Here the aim is to adjust the pressure until the density of CuSbSO (R3m) comes within 0.06 g/cm³ of 5.66 g/cm³. Each run is a calculation with SevenNet-0 in SevenNet 0.13.0. The available settings are limited to 0, 2, 4 and 8 GPa, and the answer must be sought among these.

The first run, at 4 GPa, gives 5.81 g/cm³.

Our result is too high, and we use what is known to decide the next step. As pressure raises the density, the appropriate setting is 0 GPa. With it we obtain 5.22 g/cm³.

Since the results at 0 GPa and 4 GPa enclose the target, the next run is at 2 GPa, between the two. The result is 5.50 g/cm³.

At this stage we have tried the neighbouring settings 2 GPa and 4 GPa. The target of 5.66 g/cm³ lies between their results, but neither falls within the tolerance, so the search stops here. The nearest result belongs to 4 GPa and equals 5.81 g/cm³. A linear estimate places the target at roughly 3.0 GPa.

For reference, every run from the preceding steps is collected in the following table, in the order of execution.

| pressure (GPa) | density (g/cm³) |
|---|---|
| 4 | 5.81 |
| 0 | 5.22 |
| 2 | 5.50 |